Goal: find the pressure at which KScHf2O6 (Amm2) has a mean nearest-neighbour distance of 2.089 Å, give or take 0.002 Å. Method: PBE in VASP 6.6.1. The settings we could run are 0, 5, 10 and 15 GPa. Nothing in between was computed.

Run 1 at 0 GPa comes out at 2.095 Å. The value so far is too high. Since pressure usually brings the atoms closer together, the next run goes to 5 GPa, which gives 2.084 Å. This search ends without a match. The target, 2.089 Å, falls between the results for the neighbouring settings 0 GPa and 5 GPa, and neither is close enough. 5 GPa comes nearest, with 2.084 Å. A linear estimate puts the target at roughly 2.7 GPa.